Target band gap within a set of crystals that contain zinc

Which of 12 crystals that contain zinc has a band gap of 1.799 eV, within 0.070 eV? We calculate the band gap for one candidate at a time, with PBEsol+D3(BJ) in GPAW. The crystal structures were relaxed beforehand with r2SCAN. For guidance, the table gives the mean atomic mass of every candidate, already known.

<table>
<tr><th>candidate</th><th>structure</th><th>mean atomic mass (u)</th></tr>
<tr><td>ZnHg3Se2S2</td><td>Pmm2</td><td>111.2</td></tr>
<tr><td>ZnPb2O3</td><td>C2/m</td><td>88.0</td></tr>
<tr><td>Zn5HgSe6</td><td>Pm</td><td>83.4</td></tr>
<tr><td>SrZn2Ge2</td><td>I4/mmm</td><td>72.7</td></tr>
<tr><td>ZnCd5Se3S3</td><td>P3m1</td><td>80.0</td></tr>
<tr><td>Zn5HgS6</td><td>Pm</td><td>60.0</td></tr>
<tr><td>ZnCdSiGeO6</td><td>R3</td><td>37.4</td></tr>
<tr><td>Zn5PbTe6</td><td>P3m1</td><td>108.3</td></tr>
<tr><td>Zn3CdTeSe2S</td><td>Pmm2</td><td>78.3</td></tr>
<tr><td>Zn5HgTe6</td><td>P3m1</td><td>107.8</td></tr>
<tr><td>ZnSiCl6</td><td>P3</td><td>38.3</td></tr>
<tr><td>ZnCd3TeSe2S</td><td>Pm</td><td>90.0</td></tr>
</table>

In earlier results for crystals that contain zinc, the band gap is mostly smaller where the mean atomic mass is higher. This is used to pick candidates.

Starting with ZnCd5Se3S3, we obtain a band gap of 0.568 eV. Too low. We move to a lower mean atomic mass and take ZnSiCl6 (38.3 u), which gives 1.837 eV. The target of 1.799 eV is met, and the search ends with this crystal.